It was to be determined which of 9 crystals of four elements has an effective electron mass of 0.204 mₑ within 0.020 mₑ. Candidates were calculated one after the other using GPAW at the GLLB-SC level. The geometries used were obtained from a preceding relaxation with PBEsol. Values of minimum direct gap from earlier calculations are collected below for all candidates.

```
candidate    structure  minimum direct gap (eV)
Sr2TiSnO6         I4/m                    5.340
Mg3HgSeS3         P3m1                    2.551
Zn2Sn2AsP3          C2                    1.285
BeCd2HgS4         Pmm2                    2.075
LiCNO              R3m                    8.188
ScAl2GaN4        P-42m                    5.293
CdGePbSe4          I-4                    2.681
TiCd2SnO6           R3                    4.381
Zn3PbTe2Se2         Cm                    1.899
```

Among crystals of four elements, a larger minimum direct gap has mostly been found together with a larger effective electron mass in earlier results. The choice of the next candidate is guided by this. The first candidate was CdGePbSe4, for which an effective electron mass of 0.792 mₑ was obtained. The value exceeds the target. Accordingly, Zn2Sn2AsP3, whose minimum direct gap is smaller at 1.285 eV, was calculated next and yielded 0.077 mₑ. A linear estimate from the last two results indicated a minimum direct gap of about 1.533 eV. The nearest remaining candidate, Zn3PbTe2Se2 (1.899 eV), yielded 0.212 mₑ. The target of 0.204 mₑ is thus met within the tolerance, and the search is concluded after three runs.